Setting the lattice parameter a of Ta3VO10 (Pm) by varying the pressure

Our question concerns Ta3VO10 (Pm): which pressure yields a lattice parameter a of 6.1672 Å within 0.0030 Å? We proceed by running MACE-MPA-0+D3(BJ) calculations in MACE. Since calculations could be done at 0, 2, 4, 6 and 8 GPa only, the question must be answered among these values.

The search opens with a run at 8 GPa, which gives 6.1263 Å. At present the result is too low. We know that pressure usually shortens the lattice parameters, and this points towards 6 GPa. That setting gives 6.1381 Å. Drawing a straight line through the last two results, we expect the target near 1.1 GPa. We therefore run at 2 GPa, the closest available setting, and obtain 6.1652 Å. That is close enough to 6.1672 Å, and the search stops after three runs.